At which biaxial strain in the (110) plane does the maximum zone-centre phonon frequency without LO shift of InP (zinc blende) come to 338.27 cm⁻¹, within 2.00 cm⁻¹? Calculations with Vashishta in LAMMPS are used to answer this. The available settings were limited to -2, -1, 0, +1 and +2 %.

The search begins at 0 %, with a result of 320.44 cm⁻¹. This is too low, and one run does not show which way to go, so a second run is made at +1 %. It gives 313.16 cm⁻¹. The last two runs, joined by a straight line, point to about -2.4 %. The run is made at -2 %, the nearest available setting, with a result of 339.64 cm⁻¹. That result lies close enough to 338.27 cm⁻¹, so no further run is needed.